The minimum direct gap of Li4NCl (R-3m) as a function of biaxial strain in the (0001) plane

The question is this. At which biaxial strain in the (0001) plane does the minimum direct gap of Li4NCl (R-3m) reach 3.842 eV, within 0.005 eV? We answer it with calculations using PBE0@PBE in GPAW. These results rest on structures relaxed with PBEsol, which is another method than the one used here. The choice is restricted. Runs are possible at -1, -0.5, 0, +0.5 and +1 %, and not at values in between.

A first calculation at 0 % gives 3.798 eV. We are below the target so far. To learn which way to go, we calculate at +1 % as well, which gives 3.748 eV.

Drawing a straight line through the last two results, we expect the target near −0.88 %. We run at −1 %, the closest setting available, and obtain 3.843 eV. This meets the target of 3.842 eV within the tolerance. The search took three runs.